# Share of Ti replaced by Nb needed to reach a target volume per atom for BaTiO3 (cubic perovskite)

At which share of Ti replaced by Nb does the volume per atom of BaTiO3 (cubic perovskite) reach 13.47 Å³, within 0.05 Å³? Calculations with PBE in VASP answer this. Sampling is restricted to 0, 33.3, 66.7 and 100 %, with nothing in between.

First run: 66.7 %, giving 13.78 Å³. That is too high, and one run does not show which way to go, so a second run follows at 100 %. It gives 14.08 Å³. Drawing a straight line through the last two points puts the target near 32 %, so 33.3 % comes next and gives 13.47 Å³. This falls within the tolerance, so the search for 13.47 Å³ ends with three runs.

Below, the runs appear in the sequence in which they were carried out.

```
share replaced (%)  volume per atom (Å³)
66.7                               13.78
100                                14.08
33.3                               13.47
```